The aim of this part is to find the pressure at which the lattice parameter a of GeO2 (Pa-3) reaches 4.647 Å, to within 0.003 Å, using PBEsol calculations in Quantum ESPRESSO. Only the settings 0, 3, 6 and 12 GPa were available for the runs.

I started with a run at 0 GPa, which gives 4.714 Å. Physics gives a clear hint here: pressure usually shortens the lattice parameters. With the value too high, the next setting to try was 3 GPa, and it produced 4.696 Å. The last two runs give a straight line that meets the target at roughly 11.2 GPa, and the run at the closest available setting, 12 GPa, gives 4.648 Å. As this falls within the allowed deviation from 4.647 Å, the search stopped here, having taken three runs in total.